This search covers 14 crystals of space group P3m1. The target is a volume per atom of 22.304 Å³, within 0.300 Å³, calculated with rev-vdW-DF2 in VASP for one candidate at a time. Each candidate's mean atomic mass is known beforehand and given in the table.

| candidate | mean atomic mass (u) |
|---|---|
| YAlBN3 | 28.12 |
| TaWMo2Te8 | 131.46 |
| ZrPd4Te5Se5 | 103.32 |
| Pt3SeS5 | 91.61 |
| HfSeS | 96.51 |
| CdHgS2 | 94.28 |
| InGe2BiSe5 | 95.99 |
| Pt4Te3Se5 | 129.83 |
| Ge5Se7S3 | 67.48 |
| In3GeSbSe7 | 90.97 |
| GeS | 52.34 |
| V2Ge2SnC | 62.98 |
| Ta4WN4Cl4 | 85.04 |
| ZrReSnSe6 | 96.66 |

Previous calculations on crystals of space group P3m1 show a tendency for the volume per atom to be larger when the mean atomic mass is higher, and this informs the selection. Starting with Ta4WN4Cl4, the result is 17.293 Å³. This is too low, so a crystal with a higher mean atomic mass is taken next: Pt4Te3Se5, whose mean atomic mass is 129.83 u. It gives 22.181 Å³. This lies within the tolerance of the target, and the crystal is the one looked for. The search ends after two runs.